At which biaxial strain in the (111) plane does the static permittivity of MgO (rock salt) come to 10.0, within 0.1? This is determined from PBE calculations carried out in VASP. Runs can be performed at -2.4, -1.2, 0, +1.2 and +2.4 % and at no other settings.

Starting at 0 %, the calculation returns 10.7. The value exceeds the target. Since one run does not indicate the direction of change, a second calculation is made at +1.2 %. It gives 11.4.

A linear estimate from the last two runs gives about −1.2 %. Since −1.2 % is the nearest available setting, it is used next, yielding 10.0. This run satisfies the target of 10.0: −1.2 % gives 10.0. The search required three runs.